Target: a band gap of 2.780 eV, within 0.100 eV. Candidates: 8 crystals of space group P4_2/mcm. Each is calculated in turn with PBEsol, using GPAW 26.7.0.

Each candidate's mean atomic mass, known in advance, is given below.

```
candidate	mean atomic mass (u)
LaAl2BiO6	50
BaRu2PbO6	64
SrHf2PbO6	75
GaInTeSe	98
KSbF6	34
Cs2TiCu2Se4	84
Rb2TiCu2S4	53
ZrWC	96
```

For crystals of space group P4_2/mcm, a higher mean atomic mass has mostly gone with a smaller band gap in earlier results, and the choice follows this.

1. ZrWC is calculated first and gives 0.000 eV.
2. Too low, so next a crystal with a lower mean atomic mass: BaRu2PbO6, at 64 u. It gives 0.000 eV.
3. The value falls short of the target, so the choice moves to a lower mean atomic mass. KSbF6 (34 u) gives 5.245 eV.
4. The last two results give a linear estimate of about 48 u for the mean atomic mass. Among the rest, LaAl2BiO6 (50 u) is nearest. It gives 2.825 eV.

This matches the target of 2.780 eV, so this crystal is the one sought. The search ends after four runs.